### Screening crystals that contain manganese by effective hole mass

I looked for one of 13 crystals that contain manganese with an effective hole mass of 1.7 mₑ within 0.1 mₑ, calculating the candidates one by one with r2SCAN in the unnamed plane-wave code.

Earlier calculations already give us the band gap for every candidate, listed here:

<table>
<tr><th>candidate</th><th>structure</th><th>band gap (eV)</th></tr>
<tr><td>LaMnSbO</td><td>P4/nmm</td><td>0.7</td></tr>
<tr><td>MnCd3Te4</td><td>P-43m</td><td>1.1</td></tr>
<tr><td>ZrMnIrSi</td><td>F-43m</td><td>1.0</td></tr>
<tr><td>Ti2MnNiO6</td><td>R3</td><td>1.3</td></tr>
<tr><td>MnCd3Se4</td><td>Pmm2</td><td>1.2</td></tr>
<tr><td>MnCr2S4</td><td>spinel</td><td>1.1</td></tr>
<tr><td>SrMnSO6</td><td>P312</td><td>1.9</td></tr>
<tr><td>MnCd3S4</td><td>Pmm2</td><td>1.6</td></tr>
<tr><td>MgMnCu4Si2S8</td><td>Pm</td><td>1.5</td></tr>
<tr><td>MnSiN2</td><td>Pna2_1</td><td>2.5</td></tr>
<tr><td>SrMnWO6</td><td>P312</td><td>2.5</td></tr>
<tr><td>MnCd3Te4</td><td>Pmm2</td><td>1.5</td></tr>
<tr><td>MnPb3Te2Se2</td><td>Pm</td><td>0.8</td></tr>
</table>

Among crystals that contain manganese, a larger band gap usually goes with a larger effective hole mass, at least in earlier results. That steered which candidates I picked. MnCd3Te4 (P-43m) was calculated first and gave an effective hole mass of 0.2 mₑ. Since the result is below the target, I picked SrMnSO6, whose band gap is larger, at 1.9 eV. It came out at 2.3 mₑ. Going by a straight line through the last two results, the target should lie at a band gap near 1.7 eV. I chose MnCd3S4 (1.6 eV), the closest of those not yet tried, and got 0.5 mₑ. No luck, I'm sorry to say. The search is done, and whilst the results and the guiding rule suggest a band gap somewhere from 1.6 eV to 1.9 eV, there isn't an untried candidate within those bounds. Of everything tested, SrMnSO6 came nearest, at 2.3 mₑ.